Which of 13 crystals that contain potassium has a band gap of 2.638 eV, within 0.100 eV? Candidates are calculated one after another with r2SCAN in VASP. Prior to these calculations, the structures had been relaxed with PBEsol.

The mean atomic mass, already known for each candidate, is listed below.

<table>
<tr><th>candidate</th><th>structure</th><th>mean atomic mass (u)</th></tr>
<tr><td>KLaTi2O6</td><td>I-42m</td><td>37.0</td></tr>
<tr><td>K3TaO8</td><td>I-42m</td><td>35.5</td></tr>
<tr><td>Rb2KScF6</td><td>Fm-3m</td><td>36.9</td></tr>
<tr><td>KCdAs</td><td>P4/nmm</td><td>75.5</td></tr>
<tr><td>KMnFeAs2</td><td>Cmme</td><td>59.9</td></tr>
<tr><td>K2NaLiTa4O12</td><td>Amm2</td><td>51.2</td></tr>
<tr><td>KYTi2O6</td><td>P4/mmm</td><td>32.0</td></tr>
<tr><td>RbKTa2O6</td><td>Amm2</td><td>58.2</td></tr>
<tr><td>KLiNb2O6</td><td>R3</td><td>32.8</td></tr>
<tr><td>KCrAs2S7</td><td>C2</td><td>42.3</td></tr>
<tr><td>Cs2RbKS6</td><td>Cm</td><td>58.3</td></tr>
<tr><td>K3AgCl4</td><td>Pm-3m</td><td>45.9</td></tr>
<tr><td>CsKMnF4</td><td>I4mm</td><td>43.3</td></tr>
</table>

Among crystals that contain potassium, a higher mean atomic mass has mostly been found together with a smaller band gap in earlier calculations, and the search is guided accordingly. First, K2NaLiTa4O12 is calculated. Its band gap is 2.754 eV. The result is too high. RbKTa2O6, whose mean atomic mass is higher at 58.2 u, follows and gives 2.544 eV. With two runs made in total, this crystal is identified as the one sought.